## Search among crystals that contain tin for a set density

This memo tracks a search over 13 crystals that contain tin. Target density: 5.79 g/cm³, within 0.09 g/cm³. Runs use PBE in the unnamed code, one crystal at a time.

The table lists the known mean atomic mass of each candidate.

```
candidate    structure  mean atomic mass (u)
Sn3Cl       Cu3Au type                  97.9
CdSnO2            P4mm                  65.8
Zr2CdSnTe4       I-42m                 115.5
Ge3Sn2          P6/mmm                  91.1
Tl2Sn2H5          R-3m                  72.4
CoSn              R-3m                  88.8
SnH7             F-43m                  15.7
TiSn2O6           C2/m                  42.4
SnTe3            P-62m                 125.4
Ge2SnTe3        I4/mmm                 107.8
MgSnO4          P4/mmm                  34.5
SnO           wurtzite                  67.4
Sn2As2Se        P6/mmm                  93.2
```

The choice follows a trend seen in earlier results. For crystals that contain tin, those with a higher mean atomic mass mostly have a higher density. The first run is on Tl2Sn2H5. It gives 6.63 g/cm³. Too high. We choose TiSn2O6, with a lower mean atomic mass of 42.4 u. It gives 5.61 g/cm³. The value falls short. A crystal with a higher mean atomic mass should help. CdSnO2, at 65.8 u, gives 5.74 g/cm³. That matches the target of 5.79 g/cm³. This is the crystal sought.